Searching among crystals that contain tantalum for a crystal with a chosen band gap

This search looks among 10 crystals that contain tantalum for a band gap of 2.709 eV within 0.200 eV. Each candidate is calculated in turn with HSEsol in VASP 6.6.1. As input, the calculations used structures previously relaxed with r2SCAN.

For all candidates the mean atomic mass is known in advance, as the table shows.

| candidate | structure | mean atomic mass (u) |
|---|---|---|
| TaNb3As2P2 | Pmm2 | 84 |
| Ta2S5 | Cmmm | 75 |
| LiTaO3 | R3c | 47 |
| TaVO5 | P2/m | 45 |
| Ta3VO10 | Amm2 | 54 |
| TaCu3Se2S2 | Cmm2 | 74 |
| Ta2O5 | Cmmm | 63 |
| Ta3NbO10 | Pm | 57 |
| Ba2YTaO6 | Fm-3m | 64 |
| TaNb3Bi2As2 | Pmm2 | 128 |

For crystals that contain tantalum, earlier results indicate that band gap mostly falls where mean atomic mass is higher. The search uses this to pick candidates.

A first calculation on Ba2YTaO6 yields 4.860 eV. Since the result is too high, TaNb3As2P2 is chosen next for its higher mean atomic mass of 84 u, and it gives 0.000 eV. Joining the last two results by a straight line gives a mean atomic mass of about 73 u. TaCu3Se2S2, with 74 u, is nearest among those left and yields 2.626 eV. Here the result is within the tolerance around the target 2.709 eV, so this is the crystal sought.